We want to find the biaxial strain in the (001) plane at which GeO2 (rutile) has a volume per atom of 9.8 Å³, give or take 0.1 Å³. To find it, we run PBEsol calculations in Quantum ESPRESSO 7.5. The available settings are limited to -1.2, 0, +1.2 and +2.4 %.

The first run, at -1.2 %, gives 9.3 Å³. Our current value is too low, and stretching a crystal usually gives it more volume. The search therefore moves to +1.2 %, which gives 9.6 Å³. The last two runs, joined by a straight line, put the target at roughly +2.8 %. At +2.4 %, the closest setting to that, the result is 9.8 Å³. The result falls within the tolerance, so the search is finished after three runs.